# Finding the biaxial strain in the (001) plane at which Si2GeC (I-42d) reached a chosen maximum zone-centre phonon frequency without LO shift

For Si2GeC (I-42d), the biaxial strain in the (001) plane was varied to bring the maximum zone-centre phonon frequency without LO shift to 684.5 cm⁻¹, within 1.0 cm⁻¹. Each run was a PBEsol calculation in VASP. Because runs were possible at -1, 0, +1 and +2 % only, the search was restricted to this set of settings.

At −1 %, the first calculation gave 713.7 cm⁻¹. The value from the first run was too high, and that run had been made at one end of the range of settings. This left only settings on one side, and of these 0 % was run next, giving 701.4 cm⁻¹.

A linear estimate based on the last two runs gave about +1.4 %. The run at the nearest available setting, +1 %, gave 694.0 cm⁻¹. From a straight line through the two most recent runs, the target lay at about +2.3 %. The next run was made at +2 %, the nearest available setting, and gave 685.0 cm⁻¹. The result was within the tolerance, and the search ended here after four runs.